Determination of the strain along [100] under uniaxial stress that gives Ni4SiGe3 (Cm) a specified volume per atom

For Ni4SiGe3 (Cm), the strain along [100] under uniaxial stress is varied until the calculated volume per atom equals 12.746 Å³ within 0.007 Å³. All runs use PBEsol in the unnamed plane-wave code. Calculations are available only at the following settings: -2.4, -1.6, -0.8 and 0 %.

A first calculation at -0.8 % yields 12.795 Å³.

The value so far is too high. Since stretching a crystal usually gives it more volume, the next run uses -1.6 %, which gives 12.748 Å³. This meets the tolerance, and the search is complete after two runs.